At which thickness of a film with (11-20) faces does the mean nearest-neighbour distance of ZrWC2 (P-6m2) reach 2.0761 Å, within 0.0010 Å? I ran PBEsol calculations in Quantum ESPRESSO 7.5 to find out. For this check, the available settings are 4.6, 6.1, 7.6 and 9.1 Å, so the answer has to come from one of those.

At 6.1 Å the result is 2.0798 Å. That's too high, and one run doesn't show which way to go, so the next is at 4.6 Å. It gives 2.0766 Å. That meets the target of 2.0761 Å within the tolerance. The search is finished.